We look for a band gap of 1.969 eV, within 0.200 eV, among 9 crystals that contain sulfur. One crystal is calculated at a time. The method is r2SCAN, and the program is the unnamed code.

For every candidate, the mean atomic mass is already available. The list follows.

| candidate | mean atomic mass (u) |
|---|---|
| Sr2Li2SeSF2 (P4mm) | 42.3 |
| Mg5Te2S3 (R3m) | 47.3 |
| Na2V2S3O3 (R3m) | 29.2 |
| Zr2BiAs3S12 (Pm) | 55.6 |
| Pb4SeS3 (R-3m) | 125.5 |
| Hg6TeSe3S2 (P3m1) | 136.0 |
| ZrSnS4 (Imma) | 56.4 |
| BeSO4 (I-4) | 17.5 |
| Mg2Cd3S5 (I-4m2) | 54.6 |

For crystals that contain sulfur, earlier data link mean atomic mass and band gap in opposite directions. A higher mean atomic mass mostly comes with a smaller band gap. The search follows this link.

Candidate one is Sr2Li2SeSF2. Its calculated band gap is 3.890 eV. The value exceeds the target. The search moves to a higher mean atomic mass. ZrSnS4 has 56.4 u and gives 0.671 eV. From a straight line through the last two results, the mean atomic mass should be about 50.7 u. Mg5Te2S3, with 47.3 u, is the nearest one left. It gives 1.975 eV. The search is complete after three runs. This crystal meets the target.